Searching crystals of space group Cm that contain sulfur for one with a wanted formation energy

The question was which of 11 crystals of space group Cm that contain sulfur comes to a formation energy of -0.3735 eV/atom, within 0.0200 eV/atom. I calculated the formation energy one candidate at a time with PBEsol+D3 in SIESTA 5.4.2. Earlier calculations give the mean nearest-neighbour distance for every candidate, and I have collected these in the following table.

```
candidate   mean nearest-neighbour distance (Å)
Sb4TeSe3S2                                 2.80
CdHg2S3                                    2.51
In8SeS7                                    2.55
Sb4SeS5                                    2.73
Sb4Se3S3                                   2.75
Zn2SeS                                     2.34
Sb4Se5S                                    2.80
Cd2SeS                                     2.53
Cs2RbKS6                                   2.59
In3Se2S                                    2.59
Sb4Te2Se3S                                 2.83
```

Among crystals of space group Cm that contain sulfur, a larger mean nearest-neighbour distance has mostly gone with a higher formation energy in earlier results, which helped decide which candidate to try.

The first candidate was Sb4Te2Se3S, with a formation energy of -0.2318 eV/atom. Being too high, the result pointed to a crystal with a smaller mean nearest-neighbour distance. That was Sb4Se3S3, at 2.75 Å, with a result of -0.3351 eV/atom. A straight line through the last two results puts the target at a mean nearest-neighbour distance of about 2.72 Å. Of the crystals left, Sb4SeS5 comes nearest, at 2.73 Å, and it gave -0.3791 eV/atom. This is therefore the crystal the search was meant to find, reached after three runs.